## Finding a crystal with a given linear thermal expansion coefficient at 300 K among crystals of space group P4/mmm

Among 9 crystals of space group P4/mmm, we looked for a linear thermal expansion coefficient at 300 K of 6.8 ×10⁻⁶/K, within 0.7 ×10⁻⁶/K. The linear thermal expansion coefficient at 300 K was computed with PET-OMAD-S in UPET for one candidate at a time. Earlier calculations provide the shear modulus for all candidates. The table lists them.

| candidate | shear modulus (GPa) |
|---|---|
| Ba2TeS | 19.77 |
| WMo3 | 100.11 |
| PtRh | 127.10 |
| SrPbF4 | 24.97 |
| Ca2TeS | 30.56 |
| HfTa3C4 | 161.75 |
| ZrHfN2 | 145.55 |
| Sr2TeS | 26.29 |
| Sc2AsP | 54.72 |

Among crystals of space group P4/mmm, a higher shear modulus mostly goes with a smaller linear thermal expansion coefficient at 300 K, according to earlier results. This trend guided the search.

1. The first candidate is PtRh. Its linear thermal expansion coefficient at 300 K is 8.9 ×10⁻⁶/K.
2. The result exceeds the target. ZrHfN2, with its higher shear modulus of 145.55 GPa, gives 6.3 ×10⁻⁶/K.

This is the crystal that was sought.